We want the biaxial strain in the (001) plane at which MoSiGe (I4mm) has a volume per atom of 14.73 Å³, give or take 0.04 Å³. The runs below use PBE in VASP. You can't pick an arbitrary value here. Runs are possible only at 0, +1, +2 and +3 %.

The run at 0 % is the starting point, and it yields 14.48 Å³. The value so far is too low. Since stretching a crystal usually gives it more volume, the next setting to try is +2 %, and that gives 14.95 Å³.

A straight line through the last two runs reaches the target at about +1.1 %. The nearest available setting is +1 %, which gives 14.71 Å³. That is within the tolerance, so the search stops here.